For MgBi2O5 (Cmcm), we look for the pressure at which the lattice parameter b comes to 10.57 Å, within 0.02 Å. Each run is a calculation with PET-MAD-S 1.6 in UPET 0.3.1. Calculations are available only at the following settings: 0, 3, 6 and 9 GPa.

The first run, at 0 GPa, gives 10.72 Å. The value so far is too high. Since pressure usually shortens the lattice parameters, the next setting should lie on the side this indicates, so we try 6 GPa. It gives 10.44 Å. A linear estimate from the last two runs puts the target at about 3.2 GPa. The nearest setting we can use is 3 GPa, and it gives 10.58 Å. This lies close enough to the target, and we stop here.